Target: an ionisation energy of 3.4 eV ± 0.1 eV. Candidates: 8 films that contain lithium. Method: LAK, VASP 6.6.1, one candidate per run. Geometries were taken from a prior relaxation with r2SCAN.

The candidates and their band gap, as obtained in earlier calculations, are set out below.

| candidate | crystal structure | film | band gap (eV) |
|---|---|---|---|
| Li2S(11-20) | P6_3/mmc | 5.8 Å | 3.4 |
| LiC(100) | Immm | 10.9 Å | 3.8 |
| Li4HN(110) | I4_1/a | 6.8 Å | 1.9 |
| LiCl(110) | rock salt | 8.9 Å | 5.7 |
| Li2GeO3(100) | Cmc2_1 | 14.5 Å | 4.6 |
| Li2CN2(100) | I4/mmm | 7.3 Å | 3.8 |
| LiBO2(010) | P2_1/c | 10.9 Å | 5.9 |
| Li2GePbS4(100) | I-42m | 16.2 Å | 2.3 |

Within films that contain lithium, the band gap and the ionisation energy have so far tended to rise together, those with a larger band gap mostly having a higher ionisation energy. This informs the selection.

The first candidate is LiC(100), and its ionisation energy comes out at 6.3 eV.

Since the value lies above the target, Li4HN(110) is chosen for its smaller band gap of 1.9 eV. Its result is 3.4 eV.

The result matches the target of 3.4 eV, so this crystal is the one looked for, found after two runs.